This entry searches 12 crystals that contain sulfur for one with a band gap of 2.722 eV, within 0.100 eV. Each candidate is calculated in turn with PBE+U in SIESTA. The volume per atom of each candidate comes from earlier calculations and is collected in the following table.

| candidate | volume per atom (Å³) |
|---|---|
| Mg2CrSO8 (Amm2) | 12.2 |
| ZrTi3S5O3 (Amm2) | 18.1 |
| Li2H2SO (Pm) | 11.4 |
| ZrTi3S6O2 (Amm2) | 18.5 |
| MnSO4 (Cmcm) | 12.3 |
| Ge2SnS2O4 (P1) | 18.3 |
| Ta3VS10 (Amm2) | 28.2 |
| TiGe2S2O4 (P1) | 18.2 |
| MnFeS2O8 (C2/m) | 12.0 |
| ZrTi3S2O6 (C2/m) | 13.4 |
| ZrHf2TiS8 (I-4) | 20.6 |
| NbVS5 (Pmn2_1) | 29.1 |

As a guide, earlier results show that crystals that contain sulfur with a larger volume per atom mostly have a smaller band gap.

A first calculation for Ge2SnS2O4 yields a band gap of 1.343 eV. The value falls short, so the search turns to MnFeS2O8, whose volume per atom is smaller at 12.0 Å³. Its result is 2.791 eV. This is the crystal that was being looked for, so the search ends here.